## The strain along a shortest lattice vector under uniaxial stress at which Ti2SeS3 (single layer) reaches a target minimum direct gap

We ask at which strain along a shortest lattice vector under uniaxial stress the minimum direct gap of Ti2SeS3 (single layer) reaches 0.431 eV, within 0.020 eV. We answer this with PBE calculations in CP2K. Calculations are available only at -2, -1, 0, +1 and +2 %.

Our first run uses 0 % and returns 0.562 eV. This value is too high. One run does not show the direction, so we try +2 %. It gives 0.784 eV. A linear estimate places the target near −1.2 %. The closest available setting is −1 %. The run gives 0.441 eV. It matches 0.431 eV within the tolerance. The search ends after three runs.